Which of 12 films with (010) faces that contain sulfur reaches a band gap of 1.183 eV, within 0.200 eV? To answer this, I computed the band gap of one candidate at a time with PBEsol in Quantum ESPRESSO. Earlier calculations provide the mean nearest-neighbour distance for each of the candidates. These values are collected in the table below.

```json
[
  {"candidate": "Pb2TeS(010)", "crystal structure": "C2/m", "film": "17.6 Å", "mean nearest-neighbour distance (Å)": 2.861},
  {"candidate": "SrSO3(010)", "crystal structure": "P2_1/m", "film": "7.9 Å", "mean nearest-neighbour distance (Å)": 1.733},
  {"candidate": "SnS(010)", "crystal structure": "Pnma", "film": "4.0 Å", "mean nearest-neighbour distance (Å)": 2.559},
  {"candidate": "Ti2SO(010)", "crystal structure": "Imm2", "film": "12.2 Å", "mean nearest-neighbour distance (Å)": 2.099},
  {"candidate": "Zn5TeSe3S(010)", "crystal structure": "Imm2", "film": "4.0 Å", "mean nearest-neighbour distance (Å)": 2.354},
  {"candidate": "MgCd3Se2S2(010)", "crystal structure": "Cm", "film": "4.2 Å", "mean nearest-neighbour distance (Å)": 2.450},
  {"candidate": "BaCSNCl(010)", "crystal structure": "P2_1/m", "film": "11.4 Å", "mean nearest-neighbour distance (Å)": 1.961},
  {"candidate": "NbVS4(010)", "crystal structure": "Cmmm", "film": "8.3 Å", "mean nearest-neighbour distance (Å)": 2.278},
  {"candidate": "Sn2TeS(010)", "crystal structure": "Cm", "film": "4.3 Å", "mean nearest-neighbour distance (Å)": 2.698},
  {"candidate": "ZnCd2SeS2(010)", "crystal structure": "Imm2", "film": "6.1 Å", "mean nearest-neighbour distance (Å)": 2.391},
  {"candidate": "CsSO2F(010)", "crystal structure": "Pnma", "film": "12.6 Å", "mean nearest-neighbour distance (Å)": 1.855},
  {"candidate": "AgPS3(010)", "crystal structure": "C2/m", "film": "6.7 Å", "mean nearest-neighbour distance (Å)": 2.100}
]
```

Among films with (010) faces that contain sulfur, a larger mean nearest-neighbour distance has in earlier calculations mostly gone together with a smaller band gap, and I relied on this to choose the next candidate.

1. I started the search with SrSO3(010), whose band gap came out as 3.987 eV.
2. With the result too high, I selected ZnCd2SeS2(010), which has a larger mean nearest-neighbour distance of 2.391 Å. It yielded 1.589 eV.
3. A straight line through the last two results puts the target at a mean nearest-neighbour distance of about 2.502 Å. Of the remaining candidates, MgCd3Se2S2(010) comes closest, at 2.450 Å, and it gave 2.258 eV.
4. For MgCd3Se2S2(010) the value moved away from the target rather than toward it. The mean nearest-neighbour distance therefore does not account for everything, but I kept using it as a guide. Since the result is above the target, the next candidate was Sn2TeS(010), with a larger mean nearest-neighbour distance of 2.698 Å. This gave 1.116 eV.

This crystal is therefore the one I was looking for.